The task is to find the share of Ti replaced by Sn at which the formation energy of HfTi3O8 (P3m1) reaches −1.878 eV/atom, within 0.100 eV/atom. We answer it with PBE calculations in ABINIT. Calculations are available only at 0, 33.3, 66.7 and 100 %, so the answer has to be chosen from among these settings.

A first calculation at 100 % yields −1.689 eV/atom.

We started at one end of the available settings, and the value there is too high. Only the settings on the opposite side can help, so the next run uses 66.7 % and yields −2.175 eV/atom.

The search therefore stops without success. The results for 66.7 % and 100 %, two neighbouring settings, enclose −1.878 eV/atom, but neither is within the tolerance. We report 100 % as the closest, with −1.689 eV/atom, and note that a straight line between the two results reaches the target at about 87 %.